# Matching a wanted band gap within crystals that contain nitrogen

Among 10 crystals that contain nitrogen, we look for a band gap of 3.416 eV within 0.100 eV, calculating one candidate after another with LAK in VASP. The crystal structures had been relaxed with PBE before these calculations.

For every candidate, the mean atomic mass is known beforehand and given below.

| candidate | structure | mean atomic mass (u) |
|---|---|---|
| GaN | zinc blende | 41.9 |
| WMoN2 | Imm2 | 77.0 |
| Si3Pb3N8 | R-3m | 58.4 |
| HfWN2 | P3m1 | 97.6 |
| Al2B3N5 | Cm | 15.6 |
| Hf2TeN | Pmm2 | 124.6 |
| Al2InN3 | I4/mmm | 35.1 |
| HfSi3GeSnN8 | Pm | 40.4 |
| Ti2CN | R-3m | 30.4 |
| Al2BAsN4 | Pm | 24.5 |

The choice is guided by earlier results for crystals that contain nitrogen: where the mean atomic mass is higher, the band gap is mostly smaller.

1. Starting with Hf2TeN, we obtain 0.000 eV.
2. Too low. The next choice is HfSi3GeSnN8, whose mean atomic mass of 40.4 u is lower, and its result is 2.699 eV.
3. A straight line through the last two results puts the target at a mean atomic mass of about 18.0 u. Of the remaining candidates, Al2B3N5 comes nearest (15.6 u), and it gives 3.370 eV.

That meets the target of 3.416 eV within the tolerance. The search ends here, after three runs.